### Looking through germanium-doped crystals for a given substitution energy

This entry searches 8 germanium-doped crystals for one with a substitution energy of 0.6 eV, allowing 0.1 eV. I calculate candidates in turn with PET-OMat-S, using UPET 0.3.1. Below, the candidates are listed with their distance to the site's neighbours, taken from earlier calculations.

```
candidate,crystal structure,defect,mean distance to neighbours (Å)
TiAl6W,C2/m,"Ge-doped, cell of 24 atoms",2.814
Si2N2O,Cmc2_1,"Ge-doped, cell of 30 atoms",1.817
AlP,wurtzite,"Ge-doped, cell of 36 atoms",2.423
ZrTiPt2Si2,Pmn2_1,"Ge-doped, cell of 24 atoms",2.673
Zn2PN3,Cmc2_1,"Ge-doped, cell of 36 atoms",1.856
SrAl4,I4/mmm,"Ge-doped, cell of 25 atoms",2.659
Al4GaAs5,R3m,"Ge-doped, cell of 30 atoms",2.452
CoSi,P2_13,"Ge-doped, cell of 32 atoms",2.578
```

For germanium-doped crystals, those whose distance to the site's neighbours is larger have mostly had a substitution energy that is lower, according to earlier results. That guides which candidate comes next. The first candidate is Ge-doped CoSi, and its substitution energy comes out as 1.0 eV. Too high, so I pick Ge-doped ZrTiPt2Si2, whose distance to the site's neighbours is larger at 2.673 Å. Its result is 0.6 eV. The search ends with Ge-doped ZrTiPt2Si2, which gives 0.6 eV, close enough to 0.6 eV, after two runs.